The aim is to find, among 12 crystals of space group C2, one with a density of 6.31 g/cm³, to within 0.40 g/cm³. The density is calculated with MACE-MPA-0 in MACE 0.3.16, one candidate at a time.

Listed below is the mean atomic mass of each candidate, known beforehand.

| candidate | mean atomic mass (u) |
|---|---|
| Li4ZrHfO6 | 32.8 |
| Ba2Zn3PbO6 | 64.5 |
| Al2In6Sb5As3 | 98.5 |
| ScAlSi2O7 | 21.8 |
| Y2Sc4AlGa3In2N12 | 41.3 |
| SrAg4PbO4 | 79.0 |
| ZrTaSi2Ge2 | 78.9 |
| InB3O6 | 24.3 |
| HfTaSi2Ge2 | 93.5 |
| Co3W2Mo3 | 104.0 |
| Nb4AsP3 | 67.4 |
| ZrHf5O2 | 127.0 |

Among crystals of space group C2, a higher mean atomic mass has mostly gone with a higher density in earlier results. The choice follows this.

A first calculation, for Nb4AsP3, gives 6.99 g/cm³. That is too high. The next candidate has a lower mean atomic mass: Ba2Zn3PbO6 (64.5 u), which gives 6.24 g/cm³. Close enough to 6.31 g/cm³, so this crystal is the one looked for.